The question here is which biaxial strain in the (0001) plane sets the density of Al2AsP (R-3m) to 3.82 g/cm³, within 0.01 g/cm³, and we answer it with MACE-MPA-0 calculations in MACE. The available settings are -1, 0, +1 and +2 %, and no others.

At 0 %, the first run yields 3.86 g/cm³.

The value so far is too high. Since stretching a crystal usually lowers its density, the next run moves to +1 %, which gives 3.82 g/cm³. The result meets the target within the tolerance, and the search stops after two runs.